**Searching among films that contain indium for a given surface energy**

The task is to find which of 11 films that contain indium has a surface energy of 0.488 J/m², within 0.030 J/m². The surface energy is calculated with PBE in the unnamed plane-wave code, one candidate at a time. The table below lists the mean nearest-neighbour distance of each candidate, as known from earlier calculations.

```
candidate           crystal structure    film  mean nearest-neighbour distance (Å)
GaInN2(010)                      R-3m   6.4 Å                                 2.02
GaInAsN(11-20)                    R3m   7.4 Å                                 2.18
InMo3Te3(0001)                 P6_3/m   6.9 Å                                 2.79
TaInO4(001)                      P2/c  10.4 Å                                 1.95
InCu2Sb(11-20)                  P-6m2   8.4 Å                                 2.61
AlGa2In2Sb5(11-20)                R3m   4.5 Å                                 2.70
Ga3InP4(11-20)                   P3m1   5.9 Å                                 2.38
Sc4InN5(110)                   I4/mmm   4.5 Å                                 2.15
Ga5InAs3P3(10-10)                P31m  12.0 Å                                 2.41
In2CO(11-20)                     P3m1   5.6 Å                                 2.16
InP(110)                  zinc blende   8.4 Å                                 2.55
```

The choice is guided by what earlier results show for films that contain indium: a larger mean nearest-neighbour distance usually comes with a lower surface energy.

The search starts with Ga3InP4(11-20). Its surface energy is 0.617 J/m². The result lies above the target. We therefore turn to a crystal with a larger mean nearest-neighbour distance, namely Ga5InAs3P3(10-10) (2.41 Å), and obtain 0.479 J/m². Since the result is within the tolerance, the search has found its crystal.